The question is which of 13 sheets that contain chlorine has an ionisation energy of 7.5 eV, within 0.1 eV. The ionisation energy is calculated with PBE in CP2K, one candidate at a time. All structures used here had previously been relaxed with PBEsol. For each candidate the band gap is known from earlier calculations and appears in the following table.

| candidate | band gap (eV) |
|---|---|
| YBiCl2O2 | 3.8 |
| SbCl3 | 2.8 |
| NaNbCl6 | 2.3 |
| BiCl3 | 3.4 |
| NbSeSCl2 | 1.5 |
| AsCl3 | 3.0 |
| YClO | 5.1 |
| MnNiCl4 | 0.7 |
| MgNiCl4 | 1.5 |
| NiHgCl4 | 1.5 |
| NiCl2O8 | 1.8 |
| InCl3 | 4.0 |
| CdNiCl4 | 1.6 |

Since earlier results for sheets that contain chlorine mostly pair a larger band gap with a higher ionisation energy, the search is steered accordingly. The first candidate is NbSeSCl2, with an ionisation energy of 5.2 eV. This result is too low, so a crystal with a larger band gap is taken next: YClO, with a band gap of 5.1 eV. It gives 7.5 eV. This is the crystal in question, and no further candidates need be examined.